## Progress on adjusting thickness of a film with (11-20) faces to bring the minimum direct gap of NaBiS2 (R-3m) to a target value

Using HSE06 in VASP 6.6.1, we search for the thickness of a film with (11-20) faces that brings the minimum direct gap of NaBiS2 (R-3m) to 2.37 eV, accepting any result within 0.05 eV. Before these calculations, the structures had already been relaxed with PBEsol. The available settings are 4, 8, 12 and 16.1 Å, and any answer must come from this list.

A first run at 4 Å yields 3.37 eV.

The first run already used the setting at the end of the range, and its value came out too high. Only settings on one side remain, so the next run used 12 Å, which gave 2.36 eV. This lies close enough to the target value of 2.37 eV, so no further runs are needed.